## Selection of sheets that contain gallium by ionisation energy

Among 10 sheets that contain gallium, one with an ionisation energy of 5.567 eV, within 0.050 eV, was sought. Candidates were calculated one after another with r2SCAN, using GPAW. Earlier calculations had given the band gap for each candidate, listed in the table below.

```
candidate      band gap (eV)
Ga3As2N                0.653
GaP                    1.794
Ga8Se5S3               2.581
AlGa3In4Se2S6          2.373
GaIn5Te6               1.853
AlGa3Te4               1.358
Ga8Te2Se5S             2.244
GaTeCl                 2.743
GaAs                   0.643
Ga2InTe3               1.803
```

The search was guided by a trend seen earlier for sheets that contain gallium: where the band gap was larger, the ionisation energy was mostly higher as well.

The first candidate was AlGa3In4Se2S6, whose ionisation energy came out as 6.399 eV.

Too high. The search moved to a smaller band gap and chose AlGa3Te4, at 1.358 eV, which gave 5.192 eV.

The straight line through the last two points reached the target at a band gap near 1.673 eV. The next candidate was therefore GaP, whose band gap is 1.794 eV. It gave 5.547 eV.

The search ended here, since this was the crystal that had been sought.